The question is at which biaxial strain in the (001) plane the volume per atom of MgCd2HgS4 (I-42m) reaches 24.20 Å³, within 0.01 Å³. We answer it with PBEsol calculations in the unnamed code. Only -1, -0.5, 0, +0.5 and +1 % are possible settings for a run here.

At 0 % the result is 24.27 Å³. The value so far is too high. Since stretching a crystal usually gives it more volume, the next setting to try is -1 %, and it gives 24.13 Å³. Drawing a line through the last two points puts the target near -0.50 %. We take -0.5 %, the closest option, and get 24.20 Å³. That is inside the tolerance. No further runs are needed.